The task: find the volume per atom at which Se (diamond) has a pressure of −0.1 GPa, to within 0.4 GPa. Each run is an RPBE calculation in the unnamed plane-wave code. Keep in mind that runs can be done at 29.022, 30.341, 31.66, 32.979, 34.3 and 36.937 Å³ and nowhere in between.

At 34.3 Å³, the first result is −1.3 GPa. Because a smaller volume means a higher pressure, a value that is too low points to 30.341 Å³. That run gives 3.4 GPa.

From the last two runs, a linear estimate puts the target at about 33.3 Å³. At 32.979 Å³, the nearest available setting, the result is 0.0 GPa. This meets the target within the tolerance, and the search ends.